Strain along [001] under uniaxial stress needed to reach a target uniaxial stress in CdTe (zinc blende)

At which strain along [001] under uniaxial stress does the uniaxial stress of CdTe (zinc blende) reach 0.28 GPa, within 0.05 GPa? This is answered here by calculations with Stillinger-Weber in LAMMPS. For this question, results exist at -1.6, -0.8, +0.8 and +1.6 % only.

The search starts at −0.8 %, and the value there is −0.26 GPa.

Because more stretching needs more tensile stress, a result that is too low tells us which side to search on. The next run uses +0.8 % and gives 0.26 GPa.

That result is close enough to the target of 0.28 GPa, and no further runs are needed.